Target: a mean nearest-neighbour distance of 2.77 Å for Pt3Sn (Cu3Au type), within 0.01 Å. Setting varied: biaxial strain in the (110) plane. Method: PET-OMAD-S in UPET 0.3.1. Keep in mind that the calculations are available at -2.25, -1.5, -0.75 and 0 % and at no other settings.

We start at -1.5 %. This gives 2.79 Å.

At this point the result is too high. It is known that stretching a crystal usually moves its atoms apart. Following that, the next run uses -2.25 %, and the value there is 2.77 Å.

That result is close enough to the target, and the search ends.